The task is to identify, among 13 crystals that contain zinc, a crystal whose band gap equals 1.28 eV within 0.07 eV. Calculations are performed with G0W0@PBEsol in VASP for one candidate at a time. The crystal structures were taken from an earlier relaxation with PBEsol. The table below gives the known mean atomic mass of all candidates.

| candidate | structure | mean atomic mass (u) |
|---|---|---|
| Ca2ZnN2 | I4/mmm | 34.7 |
| MgZn2O3 | R3 | 33.8 |
| Zn4SeS3 | P3m1 | 54.6 |
| ZnBeS2 | P-4m2 | 34.6 |
| MgZn2O3 | P3m1 | 33.8 |
| ZnCdTeSe | Pmm2 | 96.1 |
| Zn3CdO4 | P-43m | 46.6 |
| Zn3CdO4 | P3m1 | 46.6 |
| CdZnS2 | P-4m2 | 60.5 |
| CdZnS2 | P3m1 | 60.5 |
| ZnO | P4_2/mnm | 40.7 |
| KZnSb | P-6m2 | 75.4 |
| InGaZnO4 | R3m | 44.8 |

Earlier results for crystals that contain zinc show that those with a higher mean atomic mass mostly have a smaller band gap, and this guides the choice of the next candidate.

For ZnBeS2, with which the search opens, the result is 4.24 eV. Since the result lies above the target, we turn to a crystal with a higher mean atomic mass, namely ZnCdTeSe at 96.1 u. It gives 1.24 eV. With this value inside the tolerance, the crystal sought has been found, and the search ends after two runs.